At which pressure does the lattice parameter b of Ge5Sn (Cm) reach 4.1178 Å, within 0.0020 Å? I answer this question with calculations using GFN1-xTB in tblite 0.8.0. The available data are limited to the settings 0, 0.5, 1, 1.5 and 2 GPa.

I started the search at 0 GPa, where the value comes out as 4.1556 Å. The search has so far produced a value that is too high. As pressure usually shortens the lattice parameters, the setting to try next is 0.5 GPa. Its result is 4.1460 Å. From the last two runs, a linear estimate puts the target at roughly 1.97 GPa. At 2 GPa, the nearest available setting, the result is 4.1183 Å. The result falls within the tolerance, and three runs were enough to reach it.